We looked for the biaxial strain in the (001) plane at which Li2CoCl4 (Cmmm) has a volume per atom of 19.24 Å³, to within 0.09 Å³, using PBE in VASP. Only the settings -4.5, -3, -1.5 and 0 % were available for the runs.

The first run, at 0 %, gave 19.46 Å³. Because stretching a crystal usually gives it more volume and the last result was too high, the next setting followed directly: −3 %. Its run gave 18.56 Å³. Since the target fell between the values at −3 % and 0 %, we tried −1.5 %, which lies between them, and got 18.99 Å³. No setting met the target. −1.5 % and 0 % are neighbours among the available settings and their results bracket 19.24 Å³, but neither was within the tolerance. The closest was 0 %, with 19.46 Å³. A straight line between the two results reaches the target at about −0.7 %.